Using PBEsol in VASP 6.6.1, the Young's modulus of 9 crystals of space group R32 that contain nitrogen is calculated one candidate at a time until one lies within 20 GPa of 183 GPa.

The formation energy of each candidate, known from earlier calculations, is listed below.

| candidate | formation energy (eV/atom) |
|---|---|
| W3P2N | −0.193 |
| TaW2N3 | −0.656 |
| Ta3C2N | −0.641 |
| Ta2NbN3 | −1.368 |
| Ta2MoN3 | −1.089 |
| TaMo2N3 | −0.814 |
| TaV2N3 | −1.362 |
| TaNb2N3 | −1.374 |
| W3PN2 | −0.097 |

For crystals of space group R32 that contain nitrogen, earlier results indicate that the Young's modulus is mostly lower where the formation energy is higher. The choice of candidates follows this.

For the first candidate, TaMo2N3, the Young's modulus comes out as 519 GPa.

The result exceeds the target. The next candidate therefore has a higher formation energy: W3PN2 (−0.097 eV/atom), which gives 149 GPa.

From a straight line through the two latest results, the target corresponds to a formation energy of roughly −0.163 eV/atom. Among the remaining crystals, W3P2N (−0.193 eV/atom) is closest. Its result is 265 GPa.

After three runs, the search was closed without finding the sought crystal. The results indicate that a match requires formation energy from −0.193 eV/atom to −0.097 eV/atom. None of the candidates not yet computed lies within these bounds. The best result was 149 GPa, obtained for W3PN2.